Goal: an effective hole mass of 1.7 mₑ (tolerance 0.1 mₑ) among 15 crystals that contain scandium. Method: PBEsol in FLEUR, one candidate per run. The geometries come from a prior relaxation with r2SCAN.

Earlier calculations provide the minimum direct gap for all candidates. I list them here.

\begin{tabular}{lrr}
\hline
candidate & structure & minimum direct gap (eV) \\
\hline
YSc4InN6 & Cm & 0.514 \\
Lu2ScInN4 & I-4m2 & 0.592 \\
Li2ScSbS4 & C2/m & 1.375 \\
ScCuSeS & Pmm2 & 1.550 \\
ScInN2 & I4\_1/amd & 1.660 \\
ScAlO3 & cubic perovskite & 2.270 \\
LaScAl2O6 & P-3m1 & 3.741 \\
ScAlO3 & C2/c & 4.003 \\
Sc4InN5 & Immm & 0.760 \\
Li2YScS4 & C2/m & 1.800 \\
Sc3AlN4 & P-43m & 2.363 \\
Sc2AlN3 & Immm & 1.520 \\
YSc2InN4 & Pmm2 & 0.683 \\
LuSc3N4 & P-43m & 2.283 \\
Li2ScAsS4 & C2/m & 1.817 \\
\hline
\end{tabular}

To choose among the candidates, I rely on earlier results for crystals that contain scandium, which show that those with a larger minimum direct gap mostly have a larger effective hole mass.

I started with Sc4InN5 and obtained 0.5 mₑ.

Since the value falls short of the target, I took LaScAl2O6, whose minimum direct gap is larger at 3.741 eV. The result was 1.6 mₑ.

This is the crystal the search was meant to find, and no further candidates need checking.